**Search among germanium-doped crystals for a given maximum gap near the Fermi level**

The question is which of 11 germanium-doped crystals reaches a maximum gap near the Fermi level of 2.114 eV, within 0.060 eV. Candidates are calculated one after another using r2SCAN+D3(BJ) in the unnamed code.

From earlier calculations, distance to the site's neighbours for each candidate is as follows.

| candidate | crystal structure | defect | mean distance to neighbours (Å) |
|---|---|---|---|
| Al2In2Sb3As | Pm | Ge-doped, cell of 32 atoms | 2.5390 |
| KNbO3 | Amm2 | Ge-doped, cell of 40 atoms | 1.9475 |
| Bi2Te3 | R-3m | Ge-doped, cell of 35 atoms | 3.0741 |
| ScSiSe3 | – | Ge-doped, sheet, cell of 40 atoms | 2.3498 |
| ZnCu2SiSe4 | Pmn2_1 | Ge-doped, cell of 32 atoms | 2.3847 |
| GaAlP2 | P-4m2 | Ge-doped, cell of 32 atoms | 2.3654 |
| BaHfN2 | P4/nmm | Ge-doped, cell of 32 atoms | 2.5501 |
| YAlO3 | R32 | Ge-doped, cell of 40 atoms | 2.1123 |
| TiPBr | P3m1 | Ge-doped, cell of 27 atoms | 2.5686 |
| LuVO4 | I4_1/a | Ge-doped, cell of 24 atoms | 1.7649 |
| Mg2InSbN4 | Pmn2_1 | Ge-doped, cell of 32 atoms | 1.8703 |

Guide for the choice: in earlier results for germanium-doped crystals, distance to the site's neighbours and maximum gap near the Fermi level mostly move in opposite directions, a larger distance to the site's neighbours with a smaller maximum gap near the Fermi level. First candidate: Ge-doped Al2In2Sb3As, with a maximum gap near the Fermi level of 0.754 eV. That is below the target, so the next candidate should have a smaller distance to the site's neighbours: Ge-doped KNbO3, whose distance to the site's neighbours is 1.9475 Å. It gives 2.227 eV. Following a straight line through the last two results, a distance to the site's neighbours of about 1.9929 Å should fit. Ge-doped YAlO3, with 2.1123 Å, is the nearest remaining and gives 2.111 eV. That matches the target of 2.114 eV within the tolerance. Search done after three runs.